Aim: to find the pressure at which the lattice parameter c of Cu2PbPN (P4/mmm) reaches 5.2207 Å, within 0.0100 Å. Method: PBE calculations in GPAW. The available settings are limited to 0, 2, 4 and 6 GPa, and each run uses one of these.

First setting: 0 GPa. Result: 5.3913 Å. The current result is too high. It is known that pressure usually shortens the lattice parameters, so the search moves to 4 GPa, where the value is 5.2184 Å. That lies within the tolerance, and no further runs are needed. An interpolation between runs places the exact value of 5.2207 Å at about 3.95 GPa.